Effective electron mass among crystals of four elements

We look among 15 crystals of four elements for one with an effective electron mass of 0.47 mₑ, within 0.02 mₑ. Each candidate is calculated separately with r2SCAN in VASP 6.6.1. Before starting, it helps to collect what earlier calculations tell us about the band gap of each candidate:

| candidate | structure | band gap (eV) |
|---|---|---|
| Ti4Co3IrSb4 | P-43m | 0.9 |
| NaMnPO4 | Pnma | 3.0 |
| YScInN3 | Pm | 1.6 |
| Hf4ZnCdO10 | Amm2 | 4.1 |
| Be3CdTe2S2 | Cmm2 | 1.6 |
| MgAg2SnSe4 | I-4 | 0.7 |
| AlIn4SbAs4 | Cm | 0.4 |
| La2YAlO6 | P2_1 | 4.6 |
| ScTi2AuO6 | I-42m | 1.1 |
| Ba3AlPO7 | P6_3mc | 3.8 |
| MgCu2SiSe4 | Pmn2_1 | 1.3 |
| Y2AsPO8 | I-4m2 | 5.1 |
| Al4SbAsP2 | Pm | 0.9 |
| ZnAlAsSe | R3m | 2.0 |
| AlCd2CuSe4 | I-4 | 0.9 |

In earlier work on crystals of four elements, crystals with a larger band gap mostly had a larger effective electron mass. We rely on this trend, within crystals of four elements, to pick the next candidate. We start with AlCd2CuSe4 and obtain 0.11 mₑ. As the value falls short of the target, the next candidate is chosen with a larger band gap. This is YScInN3 (1.6 eV), which yields 0.49 mₑ. This crystal matches the target of 0.47 mₑ, and the search ends after two runs.